**The formation energy of crystals that contain molybdenum and a search for a set value**

The task is to find, among 11 crystals that contain molybdenum, a crystal whose formation energy is −0.3196 eV/atom within 0.0300 eV/atom. Each candidate is calculated in turn with PBE, using CP2K. The mean nearest-neighbour distance of every candidate is already known from earlier calculations. The table lists these values.

```
candidate          mean nearest-neighbour distance (Å)
VMo2Si6 (Fmmm)                                  2.5887
Zr2V2WMo (C2/m)                                 2.7919
TiMoSnTe6 (Cm)                                  2.8011
WMoN (I4_1md)                                   2.1011
NbW2MoO8 (Cmmm)                                 1.9909
Al3Mo3Si2Ge (C2)                                2.5933
HfMoC (P3m1)                                    2.1910
WMo7 (P2/m)                                     2.7439
Ta4WMoC2N4 (Cm)                                 2.2137
NbWMo2Ge8 (Pmmm)                                2.7220
AlOs2Mo (Heusler)                               2.6574
```

The choice of candidate rests on a trend from earlier results for crystals that contain molybdenum. Those with a larger mean nearest-neighbour distance mostly show a higher formation energy.

1. The first candidate is HfMoC, with a formation energy of −0.4937 eV/atom.
2. Below the target: the next choice is Ta4WMoC2N4, with a larger mean nearest-neighbour distance of 2.2137 Å, giving −0.9006 eV/atom.
3. Against the rule of thumb, Ta4WMoC2N4 moved the value away from the target. The mean nearest-neighbour distance alone does not decide the outcome. A crystal with a larger mean nearest-neighbour distance was required, since the result was too low. For Al3Mo3Si2Ge, with 2.5933 Å, the calculation yielded −0.3354 eV/atom.

That meets the tolerance. The search ends here after three runs.